Question for this entry: at which share of Pd replaced by Au does the lattice parameter c of PdPt4 (R-3m) come to 11.572 Å (within 0.010 Å)? I answer it with EAM runs in LAMMPS. Runs are possible at 0, 33.3, 66.7 and 100 % and at no other setting.

First setting tried: 100 %. Result: 11.679 Å.

My starting point was already at the end of the range, and the result there was too high. That leaves only one direction to go, so the next run was 33.3 %, which gave 11.488 Å.

The last two runs, joined by a straight line, point to about 63 %. The closest I can take is 66.7 %, which gives 11.572 Å.

Close enough to 11.572 Å. Search done.